For Cd3Pb3B2C2 (P-6m2), the density of states near the Fermi level should reach 0.295 states/eV per atom, give or take 0.004 states/eV per atom. The setting varied is the pressure, and each run uses SCAN in VASP 6.6.1. The structures used here come from an earlier relaxation with PBE. Runs are available only at the following settings: 0, 4, 8, 12 and 16 GPa.

At 4 GPa, the starting point, the result is 0.353 states/eV per atom. Since the result lies above the target and one run says nothing about the trend, a second run is made at 0 GPa. It yields 0.386 states/eV per atom. A linear estimate based on the last two runs suggests 11.0 GPa. Since 12 GPa is the nearest setting available, that is where the next run goes. It gives 0.311 states/eV per atom. Drawing a straight line through the last two results puts the target near 14.6 GPa. The closest setting on offer is 16 GPa, and it gives 0.297 states/eV per atom. That is within the tolerance of the target, so the search ends after four runs in total.

The following table gathers every run described so far, listed in the order they were done.

```
pressure (GPa)  DOS within 0.2 eV of the Fermi level (states/eV per atom)
4                                                                   0.353
0                                                                   0.386
12                                                                  0.311
16                                                                  0.297
```